# Finding the thickness of a film with (010) faces at which Ni2SiGe (P2_1/m) has the desired density of states near the Fermi level

At what thickness of a film with (010) faces does the density of states near the Fermi level of Ni2SiGe (P2_1/m) reach 0.420 states/eV per atom, within 0.004 states/eV per atom? This is determined by calculations with PBE in Quantum ESPRESSO. Before these calculations, the structures were relaxed with PBEsol, which is not the method used here. The runs are restricted to the settings 3.4, 5.1, 6.8 and 8.5 Å. Intermediate values cannot be computed.

The first run, at 6.8 Å, gives 0.431 states/eV per atom.
This is too high. One run does not show which direction to take, so a second run is made at 8.5 Å. It gives 0.420 states/eV per atom.
This value meets the tolerance, and no further runs are needed.